This search identifies, among 12 crystals of three elements, a crystal whose maximum instantaneous d-shell moment equals 1.695 μB within 0.070 μB, calculating one candidate at a time (PBEsol+DMFT, w2dynamics). Before these calculations, each structure was relaxed with r2SCAN. DMFT describes the paramagnet at 600 K. Each candidate's maximum lasting d-shell moment, taken from earlier calculations, is listed in the table.

```
candidate,max. lasting moment of a d shell (μB)
Fe2NiPt5 (I4/mmm),2.87
SrFeO3 (cubic perovskite),3.70
Al8Pt5Ru3 (Pm-3m),0.15
Co2Si3Ge (Pn-3m),0.01
TiFe2Si (Heusler),0.00
FeCo3Ge (Cmcm),2.52
AlCoGe (P4_2/mmc),0.11
SrPd2O6 (P-31m),0.14
NiCu3O4 (Fmmm),1.79
TiTaAl6 (P4/mmm),0.13
ZrTiSi (P4/nmm),0.28
NiPtSi2 (Pmn2_1),0.04
```

Among crystals of three elements, a larger maximum lasting d-shell moment has mostly gone with a larger maximum instantaneous d-shell moment in earlier results, and this guides the search.

For Al8Pt5Ru3, the first candidate, the maximum instantaneous d-shell moment is 1.368 μB. This is too low, so a crystal with a larger maximum lasting d-shell moment follows: ZrTiSi (0.28 μB), giving 1.656 μB. This crystal is the one sought, and the search ends.